# Searching crystals of space group P6/mmm that contain iodine for a chosen density

The question is which of 10 crystals of space group P6/mmm that contain iodine has a density of 3.4 g/cm³, within 0.1 g/cm³. We calculate the density one candidate at a time, with PBE in VASP.

The table below lists the known mean atomic mass of each candidate.

| candidate | mean atomic mass (u) |
|---|---|
| CaI | 83.49 |
| Ca2HfI | 96.39 |
| AgI2 | 120.56 |
| WI6 | 135.03 |
| TmI4 | 135.31 |
| W2I | 164.86 |
| NaAg2I3 | 103.24 |
| SbTe2I | 125.97 |
| Na2I | 57.63 |
| B6I | 27.39 |

Among crystals of space group P6/mmm that contain iodine, a higher mean atomic mass has mostly gone with a higher density in earlier results. We use this to decide which candidate to try. For B6I, the first candidate, the density is 2.6 g/cm³. We are below the target, so we move to a higher mean atomic mass and take Na2I (57.63 u). The result is 2.6 g/cm³. The result falls short of the target. Next comes CaI, with a higher mean atomic mass of 83.49 u, and it gives 2.7 g/cm³. Too low. The next candidate, Ca2HfI, has a higher mean atomic mass of 96.39 u and gives 3.6 g/cm³. Let us take stock. The results so far, read together with the guiding rule, place the wanted mean atomic mass between 83.49 u and 96.39 u, with 3.4 g/cm³ as the aim. No candidate we have not yet tried falls inside that window, so the search stops here. The nearest we came was 3.6 g/cm³, for Ca2HfI.